The elastic constant C11 of crystals of four elements and selection of a candidate with the target value

The aim was to find which of 13 crystals of four elements has an elastic constant C11 of 344.9 GPa to within 10.0 GPa. Candidates were calculated one after another with SevenNet at the SevenNet-l3i5+D3(BJ) level.

Below, the formation energy known from earlier calculations is tabulated for each of the candidates.

| candidate | structure | formation energy (eV/atom) |
|---|---|---|
| Zn5TeSe2S2 | I-4m2 | -0.6782 |
| Ga4TeSeS2 | P3m1 | -0.5330 |
| Sc2AlInO6 | P-6m2 | -2.8786 |
| Al6Cd4SO12 | I-43m | -2.3521 |
| YSc5In2N8 | R3m | -1.5065 |
| GaCu2BSe4 | I-4 | -0.2696 |
| Mg2CdHg2S5 | I-4m2 | -0.8104 |
| MgZn2Cd3Te6 | P3m1 | -0.4293 |
| Cd2GeSnO6 | R3 | -1.4565 |
| GaInCu2O4 | P-3m1 | -1.2026 |
| Mg2TiGeO6 | R3 | -2.6022 |
| Sr2NbAlO6 | P4/mmm | -2.9885 |
| MgCdGe2O6 | R3 | -1.8525 |

Among crystals of four elements, a higher formation energy has been found in earlier results to go mostly with a lower elastic constant C11, and the selection was guided accordingly.

A value of 325.0 GPa was obtained for the first candidate, Mg2TiGeO6.

Since the value fell short of the target, Sc2AlInO6, with a lower formation energy of -2.8786 eV/atom, was calculated next, yielding 269.6 GPa.

The value for Sc2AlInO6 runs against the assumed trend and lies further from the target, which shows that more than the formation energy is involved. Further candidates were considered. A crystal with a lower formation energy was required, since the result was too low. For Sr2NbAlO6, with -2.9885 eV/atom, the calculation yielded 345.0 GPa.

Since this result lies within the tolerance, the search was concluded with this crystal.